The share of As replaced by Sb required for a chosen estimated Vickers hardness in AlGaInAs3 (Pm)

Our task is to locate the share of As replaced by Sb that brings the estimated Vickers hardness of AlGaInAs3 (Pm) to 3.63 GPa, within 0.06 GPa, by means of PET-OMat-S+D3(BJ) calculations in UPET 0.3.1. The admissible settings for a run are 0, 33.3, 66.7, 83.3 and 100 %. No other values can be treated.

The calculation at 0 %, our starting point, gives 4.89 GPa.

The first run was made at the extreme setting, and the value obtained is too high. Only settings on one side remain, so 66.7 % is taken next. It gives 3.96 GPa.

A linear estimate from the last two results places the target near 90 %. We therefore run at 83.3 %, the nearest setting available, and obtain 3.79 GPa.

From a linear estimate based on the last two runs, the target should be reached at about 99 %. The run at 100 %, the nearest possible setting, gives 3.60 GPa.

The result is within the tolerance, so the target of 3.63 GPa is met and no further runs are needed.